Finding the strain along [0001] under uniaxial stress that gives ScAlInN3 (P3m1) a chosen volume per atom

For ScAlInN3 (P3m1), what strain along [0001] under uniaxial stress gives a volume per atom of 13.29 Å³ within 0.01 Å³? Calculations with PBEsol, done in VASP 6.6.1, will tell us. Runs were not possible at arbitrary settings. We could use -2.4, -1.2, 0, +1.2 and +2.4 % and no others.

At 0 %, the starting point, the calculation yields 13.34 Å³. The result so far is too high. Since stretching a crystal usually gives it more volume, the next setting should lie on the side that corrects this, so we ran −2.4 %, which gave 13.24 Å³.

The last two runs define a straight line, and it meets the target at about −1.2 %. Since −1.2 % is the nearest setting we can use, we run there and find 13.29 Å³. The value is within the tolerance, which completes the search after three runs.

To see the runs side by side, the table below gives each of them in the order it was carried out.

\begin{tabular}{lr}
\hline
strain (\%) & volume per atom (Å³) \\
\hline
0 & 13.34 \\
-2.4 & 13.24 \\
-1.2 & 13.29 \\
\hline
\end{tabular}